Among 12 crystals that contain carbon, a crystal is sought whose minimum direct gap lies within 0.2 eV of 1.0 eV. The minimum direct gap is obtained candidate by candidate from RPBE calculations in GPAW. The mean nearest-neighbour distance of each candidate is known from earlier calculations and is listed below.

```
candidate     structure  mean nearest-neighbour distance (Å)
CO2              P3_121                               1.4130
SiC3              P-4m2                               1.7072
TiSiC2             P3m1                               1.9393
SiC         zinc blende                               1.9090
SnC         zinc blende                               2.2147
CaC2             I4/mmm                               1.7084
Si5GeC6            P31m                               1.9142
Si5SnC6            P31m                               1.9282
SiC            wurtzite                               1.9065
HfSiC2             P3m1                               1.9987
TiC         zinc blende                               2.0621
Be2C       antifluorite                               1.8948
```

The choice among the candidates draws on earlier results for crystals that contain carbon, in which those with a larger mean nearest-neighbour distance mostly have a smaller minimum direct gap.

The first candidate is SiC3, whose minimum direct gap comes out as 1.8 eV.

The last result is too high, so a crystal with a larger mean nearest-neighbour distance was taken next: CaC2, with a mean nearest-neighbour distance of 1.7084 Å. It gave 2.6 eV.

For CaC2, the rule of thumb did not hold: the result moved away from the target. Evidently more than the mean nearest-neighbour distance is involved, and the search proceeds. As the value is too high, the search moved to a larger mean nearest-neighbour distance, taking Be2C (1.8948 Å). The outcome was 4.1 eV.

The result for Be2C did not follow the rule of thumb and moved away from the target. The mean nearest-neighbour distance is therefore not the sole determinant, and the search continues. Because the result is too high, a candidate with a larger mean nearest-neighbour distance followed, namely TiC with 2.0621 Å. The calculated value is 0.5 eV.

The last two results, taken on a straight line, point to a mean nearest-neighbour distance of approximately 2.0389 Å. This is best matched among the remaining crystals by HfSiC2, with 1.9987 Å. The result was 1.0 eV.

As this agrees with the target of 1.0 eV, the crystal in question is the one sought, found after five runs.